# Reaching a target band gap in SnPbO2 (single layer) through the share of O replaced by S

Runs with PBE in CP2K were used to locate the share of O replaced by S at which the band gap of SnPbO2 (single layer) equals 2.290 eV to within 0.100 eV. We can run the calculations at 0, 25, 75 and 100 % and at no other setting.

I started at 25 %, which gives 2.038 eV. The result lies below the target, so a second point is needed to find the direction. At 100 % the value is 1.241 eV. Drawing a straight line through the last two results gives roughly 1 %. The next run is at 0 %, the nearest available setting, and gives 2.533 eV. The search ends without a match. The results for 0 % and 25 %, which are adjacent settings, bracket 2.290 eV, yet both miss the tolerance. Best is 0 % with 2.533 eV, and interpolating linearly gives about 12 %.